Here the biaxial strain in the (001) plane serves as the setting to be tuned. The goal is a mean nearest-neighbour distance of 2.448 Å for GaAs (zinc blende), within 0.001 Å, as calculated with PET-MAD-S 1.6 in UPET. Each calculation must use one of the settings -3, -2, -1 and 0 %. Settings outside this list are not available.

The search begins at 0 %, which gives 2.457 Å.
The last result was too high. The correction follows from the fact that stretching a crystal usually moves its atoms apart. The next run was made at −2 %. This gave 2.438 Å.
The last two runs suggest, by a linear estimate, a setting of about −0.9 %. The closest available one is −1 %. It gives 2.447 Å.
The result meets the target of 2.448 Å within the tolerance. No further run is needed, and the search ends after three runs.